We search 11 crystals that contain cobalt for a maximum zone-centre phonon frequency without LO shift of 354.6 cm⁻¹. The tolerance is 20.0 cm⁻¹. Candidates are calculated one at a time with HISS in the unnamed code.

For each candidate, earlier calculations provide the mean nearest-neighbour distance. These values are collected below.

```
candidate             mean nearest-neighbour distance (Å)
CoN (zinc blende)                                   1.809
LiCo2Ge (Heusler)                                   2.373
CoSi2 (fluorite)                                    2.280
Nb2CoSi2 (Immm)                                     2.378
CoNiO2 (R-3m)                                       1.830
CoNi3 (Cu3Au type)                                  2.503
FeCo (CsCl type)                                    2.485
CoPtO2 (R-3m)                                       1.909
Al2Co (antifluorite)                                2.410
CoGe2 (fluorite)                                    2.394
CoNi (CsCl type)                                    2.459
```

For crystals that contain cobalt, mean nearest-neighbour distance and maximum zone-centre phonon frequency without LO shift tend to move in opposite directions. A larger mean nearest-neighbour distance mostly means a lower maximum zone-centre phonon frequency without LO shift. This trend steers the search. First candidate: CoNi3, with a maximum zone-centre phonon frequency without LO shift of 315.7 cm⁻¹. The result is too low. CoNi has a smaller mean nearest-neighbour distance, namely 2.459 Å. It comes out at 259.8 cm⁻¹. The rule of thumb does not hold for CoNi. Its result moved away from the target. Clearly, the mean nearest-neighbour distance is not the only factor. We are below the target. We pick a crystal with a smaller mean nearest-neighbour distance. That is LiCo2Ge, with 2.373 Å, and it gives 530.0 cm⁻¹. Linear estimate from the last two results: mean nearest-neighbour distance about 2.429 Å. Closest remaining candidate Al2Co (2.410 Å) gives 340.8 cm⁻¹. This crystal is the one sought. The search took four runs.